# The maximum zone-centre phonon frequency without LO shift of crystals of space group Pm and the search for a match

Can one of 11 crystals of space group Pm reach a maximum zone-centre phonon frequency without LO shift of 1010 cm⁻¹? A match within 30 cm⁻¹ counts. We test candidates one after another with SevenNet-l3i5+D3(BJ), run in SevenNet 0.13.0.

For each candidate, the bulk modulus comes from earlier calculations. They are listed here.

<table>
<tr><th>candidate</th><th>bulk modulus (GPa)</th></tr>
<tr><td>Ga4Se3S</td><td>33.96</td></tr>
<tr><td>In4Se3S</td><td>29.55</td></tr>
<tr><td>PtSnSe2S2</td><td>44.35</td></tr>
<tr><td>Ge3Sn3N8</td><td>98.92</td></tr>
<tr><td>Si4GeSnN8</td><td>168.31</td></tr>
<tr><td>HfSi4GeN8</td><td>183.61</td></tr>
<tr><td>ZnHg5S6</td><td>57.61</td></tr>
<tr><td>ZnSn5O6</td><td>33.11</td></tr>
<tr><td>GaIn3Se3S</td><td>30.21</td></tr>
<tr><td>SiGePb2O8</td><td>139.27</td></tr>
<tr><td>BiSb3Te4Se2</td><td>43.27</td></tr>
</table>

Among crystals of space group Pm, a higher bulk modulus mostly goes with a higher maximum zone-centre phonon frequency without LO shift, according to earlier results. The search uses this to pick the next candidate. The first candidate is PtSnSe2S2. Its maximum zone-centre phonon frequency without LO shift comes out at 285 cm⁻¹. That falls short. Next is Si4GeSnN8, whose bulk modulus is higher at 168.31 GPa. The calculation yields 1020 cm⁻¹. The result is within the tolerance of the target value. This crystal is the answer.